**The band gap of crystals that contain hafnium and selection of a candidate with the target value**

Which of 12 crystals that contain hafnium has a band gap of 3.320 eV, within 0.100 eV, was determined by calculating the band gap of the candidates one by one with PBE in VASP 6.6.1.

Earlier calculations provide the formation energy for every candidate. These values are given below.

```
candidate           structure  formation energy (eV/atom)
Ba3SrHf4O12             Im-3m                       -3.40
HfSiO4               I4_1/amd                       -3.20
CsHf2InO6              P4/mmm                       -2.44
HfGeSn2P4                  Cm                       -0.07
Hf2VC3                   P2/m                       -0.72
HfGaHg                  P-6m2                       -0.10
HfSnO3       cubic perovskite                       -2.45
Hf2CoP                 P2_1/m                       -0.94
HfTiSe4                 P-4m2                       -0.87
HfZnO3                   C2/m                       -2.65
HfSiSnO6                   P2                       -2.46
Ba4HfSn3O12             Im-3m                       -2.49
```

For crystals that contain hafnium, earlier results indicate that the band gap is mostly smaller when the formation energy is higher. This relation was applied in selecting the candidates.

For HfSnO3, the first candidate, the band gap was calculated as 1.795 eV. This result is too low, so a crystal with a lower formation energy was chosen next: Ba3SrHf4O12, whose formation energy is -3.40 eV/atom. It gave 3.629 eV. According to a linear estimate, the target corresponded to a formation energy of about -3.24 eV/atom. The next candidate was HfSiO4 (-3.20 eV/atom), which gave 5.319 eV. The result for HfSiO4 moved away from the target, contrary to the rule of thumb, which indicates that the formation energy is not the only factor. The search was nevertheless continued. As the value was too high, HfSiSnO6 was taken next because of its higher formation energy of -2.46 eV/atom. A value of 3.373 eV was obtained. Since this result lies within the tolerance, the search was concluded with this crystal.